The following runs, performed with PBEsol in VASP 6.6.1, seek the biaxial strain in the (100) plane that brings the mean nearest-neighbour distance of Y2Si2O7 (C2/m) to 1.753 Å, with a tolerance of 0.001 Å. Calculations are available only at the following settings: -0.75, 0, +0.75 and +1.5 %.

The first run, at 0 %, gives 1.746 Å. So far the result is too low. It is known that stretching a crystal usually moves its atoms apart. The search therefore moves to +0.75 %, which yields 1.749 Å. A straight line through the last two runs reaches the target at about +1.75 %. The nearest available setting is +1.5 %, which gives 1.753 Å. This value meets the target of 1.753 Å within the tolerance, which concludes the search.

Each of the preceding runs appears below, listed in the order of calculation.

| strain (%) | mean nearest-neighbour distance (Å) |
|---|---|
| 0 | 1.746 |
| 0.75 | 1.749 |
| 1.5 | 1.753 |